Finding the biaxial strain in the (111) plane that gives LiAl (Fd-3m) the wanted density

Calculations with GPAW 26.7.0 at the PBEsol level are employed to determine the biaxial strain in the (111) plane at which the density of LiAl (Fd-3m) equals 1.704 g/cm³ within 0.006 g/cm³. In practice this question can only be addressed at -2, -1, 0, +1 and +2 %, since these are the only settings at which runs are possible.

A calculation at -2 % provides the starting value of 1.831 g/cm³. The result so far was too high, and since stretching a crystal usually lowers its density, the next run used -1 %, which gave 1.799 g/cm³. The last two results, joined by a straight line, point to a setting of about +2.0 %. The nearest one, +2 %, gives 1.708 g/cm³. As this result falls within the tolerance around the target of 1.704 g/cm³, the search stopped at this point.